**Determination of the pressure at which Ag2PdO2 (Immm) attains a prescribed maximum zone-centre phonon frequency without LO shift**

For Ag2PdO2 (Immm), the pressure is sought at which the maximum zone-centre phonon frequency without LO shift amounts to 495 cm⁻¹, with a tolerance of 1 cm⁻¹. Calculations with r2SCAN in VASP serve to find it. The settings open to calculation are restricted to 0, 2, 4 and 8 GPa.

A value of 474 cm⁻¹ results from the first run, at 0 GPa. The first run was made at the outermost setting available, and the value it gave lies below the target. Only settings on one side therefore remain, and the next run is made at 2 GPa, which gives 478 cm⁻¹. Although the value moved towards the target, it did not reach it. The setting is therefore taken further, to 4 GPa, which gives 483 cm⁻¹. A straight line through the last two runs reaches the target at about 8.8 GPa. The nearest available setting is 8 GPa, which gives 495 cm⁻¹. The tolerance is thereby met, and no further runs are needed.